The aim is the biaxial strain in the (001) plane at which Ba2TaFeO6 (P4/mmm) has an in-plane stress of −5.3 GPa, to within 0.5 GPa. Calculations use PBEsol in VASP. Only the settings -1.6, -0.8, +0.8 and +1.6 % are available for calculation, and no values in between can be run.

First, +1.6 %: the run gives 4.9 GPa. It is known that more stretching needs more tensile stress. Because the current value is too high, the next run used +0.8 % and obtained 2.6 GPa. Drawing a straight line through the last two results puts the target near −1.95 %. The run at −1.6 %, the nearest setting, gives −5.6 GPa. At −1.6 %, the value of −5.6 GPa meets the target of −5.3 GPa, after three runs in all.